## Matching a target formation energy in NiPdIr2Si4 (Pm) by varying the share of Si replaced by Ge

The formation energy of NiPdIr2Si4 (Pm) is to be brought to -0.5784 eV/atom, within 0.0200 eV/atom. The required share of Si replaced by Ge is found by runs with LDA, done in SIESTA. The runs are limited to 0, 25, 50, 75 and 100 %.

The first run is made at 100 %. It gives -0.3470 eV/atom. Too high a value was returned by the first run. That run had been made at an extreme setting. For this reason the remaining candidates all lie on one side, and 50 % is taken next. The result is -0.4631 eV/atom. By a linear estimate, about 0 % is needed. This is rounded to 0 %. There, -0.6668 eV/atom is obtained. A straight line through the last two results points to about 22 %. The closest available setting, 25 %, gives -0.5699 eV/atom. With this, the tolerance is met after four runs. No further runs are made.